To find the share of Zn replaced by Cd at which MgZn5O6 (P3m1) attains a formation energy of -1.434 eV/atom, within 0.020 eV/atom, we performed a series of MACE-MPA-0 calculations with MACE. Since runs are possible only at 0, 20, 60, 80 and 100 %, the answer is restricted to these values.

The search started from 100 %, which gives a value of -1.388 eV/atom. With the first run at the edge of the range giving too high a value, the search could continue in one direction only, and the run at 60 % then gave -1.513 eV/atom. From a linear estimate through the previous two runs, the target should lie at about 85 %. The closest setting that can be used is 80 %, and it gives -1.446 eV/atom. The result is thus within the tolerance, and the search concluded after three runs in total.